### Searching over the pressure for a wanted volume per atom of La2ScGaO6 (Fm-3m)

For La2ScGaO6 (Fm-3m), we want to find the pressure at which the volume per atom comes to 11.97 Å³, within 0.05 Å³. We answer this with calculations using PBEsol in VASP. Before we look for an answer, keep in mind that calculations can only be run at a fixed set of settings, namely 0, 5, 10, 15 and 20 GPa.

The first run, at 0 GPa, gives 12.26 Å³. The value so far is too high. We know that pressure lowers the volume per atom, so the next setting should lie on the side this points to. We try 10 GPa, which gives 11.68 Å³. A linear estimate from the last two runs puts the target at about 5.0 GPa. The nearest setting we can use is 5 GPa, which gives 11.95 Å³. This is close enough to the target of 11.97 Å³, so the search ends after three runs.